Dependence of the Fermi velocity of NbCrN2 (P4/mmm) on the strain along [001] under uniaxial stress

Calculations with PBE, performed in FLEUR MaX-R8.1, are used to find the strain along [001] under uniaxial stress at which NbCrN2 (P4/mmm) has a Fermi velocity of 6.089 ×10⁵ m/s, allowing a deviation of 0.020 ×10⁵ m/s. All structures had first been relaxed using PBEsol, and these calculations start from the relaxed geometries. Calculations are available only at the settings -0.8, 0, +0.8 and +1.6 %.

The first run, at 0 %, gives 6.148 ×10⁵ m/s.

Since the result is too high and its dependence on the setting is not yet known, a second calculation is made at +0.8 %, giving 6.057 ×10⁵ m/s. No setting satisfies the tolerance in this case. The results for 0 % and +0.8 %, which are neighbours among the available settings, bracket the target of 6.089 ×10⁵ m/s without either coming close enough. The best of them is +0.8 %, with 6.057 ×10⁵ m/s. On a straight line between the two results, the target corresponds to about +0.52 %.